At which pressure does the volume per atom of Si3Ge (P3m1) come to 20.3 Å³, within 0.1 Å³? Calculations with Tersoff, carried out in LAMMPS 22 Jul 2025, are used to answer this. The settings for which runs can be made are limited to 0, 2, 4 and 8 GPa. Values between or beyond these cannot be calculated.

The initial calculation at 0 GPa yields 20.6 Å³. The result so far is too high, and since pressure lowers the volume per atom, the setting 2 GPa is the appropriate next step. It gives 20.2 Å³. The result agrees with the target of 20.3 Å³ within the tolerance, so the search is complete after two runs. By interpolation between the runs, a value of exactly 20.3 Å³ corresponds to about 1.50 GPa.